**Picking a crystal from crystals of space group P6_3/mmc that contain nickel by its net spin moment per atom**

The question is which of 11 crystals of space group P6_3/mmc that contain nickel has a net spin moment per atom of 2.54 μB, within 0.07 μB. I calculated candidates one at a time using PBE+U in VASP 6.6.1.

The table below gives the volume per atom of each candidate, taken from earlier calculations.

| candidate | volume per atom (Å³) |
|---|---|
| GdAl9Ni | 17.6 |
| GdCo6Ni3As5 | 14.2 |
| GdNi5Pb | 14.9 |
| Ni2CuAgO4 | 11.5 |
| Gd2Al3Ni | 19.4 |
| Rb3Mn2NiF9 | 15.9 |
| Cs3MgNi2F9 | 15.9 |
| Gd3Ni7BC | 13.5 |
| Ba3NiRe2O9 | 13.9 |
| Sr3NiIr2O9 | 13.0 |
| AlInNi2O5 | 11.5 |

For crystals of space group P6_3/mmc that contain nickel, earlier results point to a pattern: a larger volume per atom usually comes with a larger net spin moment per atom. That is what I went by here.

First candidate: AlInNi2O5, with 0.00 μB. Too low. I moved to Gd2Al3Ni, whose volume per atom is larger at 19.4 Å³, and got 2.54 μB. That is close enough to 2.54 μB, so the search ends with this crystal.